Among 12 crystals that contain aluminium, one with a minimum direct gap of 2.1 eV is sought. The tolerance is 0.1 eV. Calculations use LDA in CP2K 2026.2 and cover one candidate per run. Each crystal structure was first relaxed with PBEsol. The present values were calculated afterwards.

The candidates and their known mean atomic masses are as follows.

```
candidate,structure,mean atomic mass (u)
AlFeO3,R32,26.16
ScAl3O6,P-3m1,22.19
AlInO3,R-3c,37.96
AlBN2,Pmc2_1,16.45
YScAl2O6,P-3m1,28.38
Sc2AlN3,Immm,26.49
Al5InSb6,Pm,81.69
Al2SiGeO7,Cm,24.24
YSc2Al3N6,C2/m,28.65
YAlGa2N4,Pm,38.92
Al4In3As4P3,R3m,60.36
ScAl3In2N6,P31m,36.63
```

The choice of candidates relies on earlier results for crystals that contain aluminium. There, the minimum direct gap mostly falls as the mean atomic mass rises. Those with a higher mean atomic mass mostly have a smaller minimum direct gap.

1. The first candidate is Al5InSb6. Its minimum direct gap comes out as 1.0 eV.
2. The value lies below the target. So the next candidate should have a lower mean atomic mass. Al4In3As4P3 is chosen, at 60.36 u. Its result is 0.7 eV.
3. Against expectation, Al4In3As4P3 moved the result away from the target. The mean atomic mass does not explain everything. Since the value is too low, YAlGa2N4 follows. Its mean atomic mass of 38.92 u is lower. The calculation gives 2.1 eV.

The tolerance is met. This crystal is the result of the search.